## Adjusting the pressure to bring TaVO5 (I4mm) to a target volume per atom

Aim: find the pressure at which TaVO5 (I4mm) has a volume per atom of 16.804 Å³ (tolerance 0.030 Å³). Method: PBEsol, run in GPAW 26.7.0. We are restricted to 0, 2, 4 and 6 GPa. Any other setting cannot be run.

First run at 6 GPa: 16.349 Å³. The result is too low, and pressure lowers the volume per atom. Moved to 4 GPa accordingly, which gives 16.567 Å³. From a linear estimate the target lies at about 1.8 GPa. The run at 2 GPa, as near as is available, gives 16.794 Å³. This is close enough to 16.804 Å³, so the search ends here, after three runs.